**Setting the band gap of B2SbAs (R3m) by way of the biaxial strain in the (11-20) plane**

The target for B2SbAs (R3m) is a band gap of 0.68 eV, within 0.02 eV. The setting to find is the biaxial strain in the (11-20) plane, and r2SCAN calculations in VASP are used for it. The crystal structures were relaxed beforehand with PBEsol. Calculations can be done at 0, +1.5, +3 and +4.5 % and at no other setting.

At 0 %, the result is 0.81 eV. We started at the end of the range, and the result came out too high. That leaves settings on one side only. Next is +3 %, which gives 0.55 eV.

The linear estimate from the last two runs is about +1.5 %. The closest available setting is +1.5 %, and it gives 0.67 eV. This meets the target, and we stop.